Calculations with PET-OMat-S in UPET are used to identify which of 13 crystals of space group R3 that contain oxygen has a longitudinal speed of sound of 6.4 km/s, to within 0.1 km/s. They are done one candidate at a time.

The following table gives the known mean atomic mass of every candidate.

```
candidate  mean atomic mass (u)
Fe2RuBiO6                 51.77
Sc2TiBiO6                 44.28
ScAlFe2O6                 27.96
ZrFe2PbO6                 50.61
Al2CoNiO6                 26.76
TiAlBi2O6                 58.88
CrCuGe2O6                 35.68
Li2TaPO6                  32.18
BaHfMn2O6                 52.17
Ni3SeO6                   35.10
HfFe2PbO6                 59.34
HfNi2SnO6                 51.06
TiFe2PbO6                 46.28
```

Since earlier results for crystals of space group R3 that contain oxygen show that a higher mean atomic mass mostly comes with a lower longitudinal speed of sound, the candidates are chosen with this in mind.

We begin with TiAlBi2O6, which gives 4.6 km/s. This is too low, so a crystal with a lower mean atomic mass is chosen next: Sc2TiBiO6, with a mean atomic mass of 44.28 u. It gives 5.8 km/s. The last two results indicate, by a linear estimate, a mean atomic mass of roughly 36.98 u. Among those left, CrCuGe2O6 with 35.68 u is nearest, and its result is 6.8 km/s. The rule guiding the search and the values computed so far both point to a mean atomic mass from 35.68 u to 44.28 u. Every candidate not yet tried lies outside this interval. The search therefore ends after three runs, with CrCuGe2O6 closest at 6.8 km/s.